The goal is to find, among 13 crystals that contain fluorine, one with a band gap of 12.56 eV to within 0.10 eV. We compute the band gap candidate by candidate, using G0W0@PBE in VASP 6.6.1. Just so it's clear where the structures come from, they had been relaxed with PBE beforehand, not with the method used for these values. What we have to start with is the mean atomic mass of each one:

<table>
<tr><th>candidate</th><th>mean atomic mass (u)</th></tr>
<tr><td>RbF (rock salt)</td><td>52</td></tr>
<tr><td>SrF2 (fluorite)</td><td>42</td></tr>
<tr><td>BaSrF4 (P4/mmm)</td><td>50</td></tr>
<tr><td>RbNaF2 (R-3m)</td><td>37</td></tr>
<tr><td>CsSbF6 (R-3)</td><td>46</td></tr>
<tr><td>KMgF3 (cubic perovskite)</td><td>24</td></tr>
<tr><td>RbF (CsCl type)</td><td>52</td></tr>
<tr><td>CsRbHfF6 (P3m1)</td><td>57</td></tr>
<tr><td>KNaGeF6 (F-43m)</td><td>28</td></tr>
<tr><td>Cs2IF (P4/mbm)</td><td>103</td></tr>
<tr><td>BaCaF4 (P4/mmm)</td><td>42</td></tr>
<tr><td>SrClF (P4/nmm)</td><td>47</td></tr>
<tr><td>NaBF4 (Cmcm)</td><td>18</td></tr>
</table>

Earlier results for crystals that contain fluorine show that those with a higher mean atomic mass mostly have a smaller band gap, so we use that to choose. The search opens with CsSbF6, with a band gap of 9.29 eV. This undershoots. The search turns to NaBF4, whose mean atomic mass is lower at 18 u. The result is 12.50 eV. This is the crystal that meets 12.56 eV, and we stop.